The target is a mean nearest-neighbour distance of 2.1470 Å for Ga6In2As5N3 (Pm), to within 0.0030 Å. Runs with PBEsol in the unnamed plane-wave code at different values of the share of Ga replaced by Al are used to locate it. Only the settings 0, 33.3, 66.7, 83.3 and 100 % were available for the runs.

The initial setting is 0 %, and it gives 2.1535 Å. Since the value from the first run is too high and that run already used the end of the range, every remaining candidate lies on one side. The next candidate, 66.7 %, gives 2.1306 Å. A straight line through the last two runs reaches the target at about 19 %. The nearest available setting is 33.3 %, which gives 2.1385 Å. Between 0 % and 33.3 % the result passes the target of 2.1470 Å, but neither of these neighbouring settings lands within the tolerance. The best available result is 2.1535 Å, from 0 %. Linear interpolation places the target at roughly 14 %.